## Finding the biaxial strain in the (100) plane that gives AlGa2InSb4 (Pmm2) a chosen mean nearest-neighbour distance

The task: find the biaxial strain in the (100) plane at which AlGa2InSb4 (Pmm2) has a mean nearest-neighbour distance of 2.7182 Å, to within 0.0020 Å. We compute with SevenNet-0 in SevenNet. Runs are possible at -2.25, -1.5, -0.75 and 0 %, and at no other setting.

We start at 0 % and obtain 2.7235 Å. The current result is too high. We use the fact that stretching a crystal usually moves its atoms apart and choose −1.5 % as the next setting. This run gives 2.7056 Å. The last two runs, joined by a straight line, reach the target near −0.44 %. The run at −0.75 %, the nearest setting, returns 2.7150 Å. The search ends without a match. Settings −0.75 % and 0 % lie next to each other and enclose the target 2.7182 Å, yet both miss the tolerance. We report −0.75 % as the closest, at 2.7150 Å, and estimate by linear interpolation that the target corresponds to about −0.47 %.